## Searching crystals of space group R3m for a crystal with the wanted minimum direct gap

Among 16 crystals of space group R3m, I look for one with a minimum direct gap of 2.668 eV, within 0.080 eV, calculating one candidate at a time with PBE+D3(BJ) in Quantum ESPRESSO 7.5. The geometries are those relaxed with PBE, a separate step with another method. I start from the known mean atomic mass of the candidates, listed here.

| candidate | mean atomic mass (u) |
|---|---|
| MgGeN2 | 31 |
| Zn5Se2S3 | 58 |
| InBSbP | 70 |
| NaNO3 | 17 |
| GaAlP2 | 40 |
| Al4SbAsP2 | 46 |
| Mg5Zn3O8 | 28 |
| Mg2Zn3Te4Se | 83 |
| GaAlN2 | 31 |
| AgNO3 | 34 |
| ZnS | 49 |
| Al5SbAs2P2 | 47 |
| Al3Ga2As3P2 | 51 |
| LiNO3 | 14 |
| AlBP2 | 25 |
| InGaZnO4 | 45 |

I let earlier results for crystals of space group R3m guide the choice. In those, the minimum direct gap is mostly smaller where the mean atomic mass is higher.

First comes Zn5Se2S3. Its minimum direct gap is 1.378 eV.

The result falls short, so a crystal with a lower mean atomic mass comes next. For Mg5Zn3O8 (28 u) I get 1.875 eV.

That is too low, so I take a crystal with a lower mean atomic mass next: NaNO3, whose mean atomic mass is 17 u. It gives 2.616 eV.

That is within the tolerance, so this is the crystal the search was for.